**Finding the biaxial strain in the (001) plane that gives HfO2 (P4_2/nmc) the wanted band gap**

The goal is a band gap of 6.11 eV for HfO2 (P4_2/nmc), with a tolerance of 0.02 eV, and the setting we vary is the biaxial strain in the (001) plane. Each run is an mBJ calculation in VASP. One thing to keep in mind: the structures were relaxed beforehand with a different method, PBE. The set of possible runs is limited to -1, 0, +1 and +2 %.

Our first setting is 0 %, and it gives 6.26 eV. The result is too high. To find out which direction helps, we make a second run at +2 %, which comes out at 5.90 eV. Using a straight line through the two latest runs, we'd expect the target at about +0.8 %. We run the nearest setting, +1 %, and get 6.12 eV. That meets the target of 6.11 eV within the tolerance. The search took three runs in total.